At which biaxial strain in the (100) plane does the in-plane stress of MgCd3Sn2O8 (Pm) reach 2.291 GPa, within 0.500 GPa? This is answered with PBEsol calculations in VASP. The calculations are limited to -2, -1, +1 and +2 %, and no other settings are possible.

We start at -2 % and obtain -5.086 GPa.

The value so far is too low. Since more stretching needs more tensile stress, the next setting should lie on the side that corrects this, so the next run uses +1 %. It gives 2.280 GPa. With this, the target 2.291 GPa is met within the tolerance. The search is complete.